Which of 14 crystals with the fluorite structure has an elastic constant C12 of 81.5 GPa, within 4.0 GPa? I calculate the elastic constant C12 with PBEsol in the unnamed code, one candidate at a time. For each candidate, the formation energy is known from earlier calculations and is given here.

\begin{tabular}{lr}
\hline
candidate & formation energy (eV/atom) \\
\hline
HgSn2 & 0.0733 \\
ZnIn2 & 0.0438 \\
TiO2 & -2.8805 \\
AgSn2 & 0.0002 \\
LaH2 & -0.6735 \\
NiSi2 & -0.4518 \\
GaSn2 & 0.0773 \\
PdSi2 & -0.2861 \\
ZrS2 & -1.3597 \\
ZrO2 & -3.4764 \\
LiGa2 & -0.0095 \\
PtSn2 & -0.4858 \\
CoSi2 & -0.5816 \\
HfO2 & -3.4945 \\
\hline
\end{tabular}

I choose the next candidate using a trend from earlier results: in crystals with the fluorite structure, a higher formation energy mostly comes with a lower elastic constant C12.

First I calculate CoSi2, which gives 160.8 GPa. That is too high, so I turn to a crystal with a higher formation energy: GaSn2, whose formation energy is 0.0773 eV/atom. It gives 46.3 GPa. If I draw a straight line through the last two results, the target falls at a formation energy of about -0.1253 eV/atom. The closest remaining candidate is LiGa2, at -0.0095 eV/atom, and it yields 36.9 GPa. For LiGa2 the result went against the rule of thumb and away from the target. This tells me that more than the formation energy matters, and I go on with the search. To bring the value up, I go to a crystal with a lower formation energy: PtSn2 (-0.4858 eV/atom). It gives 84.0 GPa. So this is the crystal the search was after, and I stop here.